**Finding the biaxial strain in the (110) plane that gives PbTiO3 (I4/m) a chosen volume per atom**

Aim: find the biaxial strain in the (110) plane at which PbTiO3 (I4/m) has a volume per atom of 15.28 Å³, within 0.02 Å³. Method: PBE, run in the unnamed code. Runs are possible only at -2.25, -1.5, -0.75 and 0 %.

First run at -0.75 %: the result is 15.15 Å³. The value so far is too low. Since stretching a crystal usually gives it more volume, the next setting is 0 %, on the side this points to. It gives 15.29 Å³. This lies close enough to the target of 15.28 Å³, and the search stops after two runs.